## Matching a target basal-plane product of resistivity and mean free path within crystals of space group P6/mmm

The aim is to find, among 11 crystals of space group P6/mmm, a crystal with a basal-plane product of resistivity and mean free path of 8.54 ×10⁻¹⁶ Ω m², to within 0.50 ×10⁻¹⁶ Ω m². Each candidate is calculated in turn with PBE in GPAW 26.7.0. I start from the volumes per atom of the candidates, which earlier calculations provide:

```
candidate  volume per atom (Å³)
TaGa2                     16.47
YGa2                      21.25
NbB2                       9.25
MoB2                       8.80
HfGa2                     17.66
TiGa2                     16.07
MgB2                       9.61
YB2                       12.05
TiC2                       7.96
HfC2                       9.71
HfB2                       9.99
```

For crystals of space group P6/mmm, earlier results show volume per atom and basal-plane product of resistivity and mean free path mostly rising together: a larger volume per atom usually means a larger basal-plane product of resistivity and mean free path. I pick candidates accordingly.

First, TiGa2: 14.22 ×10⁻¹⁶ Ω m². Above the target, so the next candidate should have a smaller volume per atom. YB2, at 12.05 Å³, gives 10.54 ×10⁻¹⁶ Ω m². A straight line through the last two results puts the target at a volume per atom of about 9.87 Å³. Of those left, HfB2 comes nearest (9.99 Å³), and it gives 21.11 ×10⁻¹⁶ Ω m². Contrary to the rule of thumb, the result for HfB2 drifted away from the target. The volume per atom is not the only factor. Being too high, the value called for a crystal with a smaller volume per atom. TiC2, at 7.96 Å³, was chosen and gave 8.31 ×10⁻¹⁶ Ω m². The result is close enough to 8.54 ×10⁻¹⁶ Ω m². I take this crystal as the answer.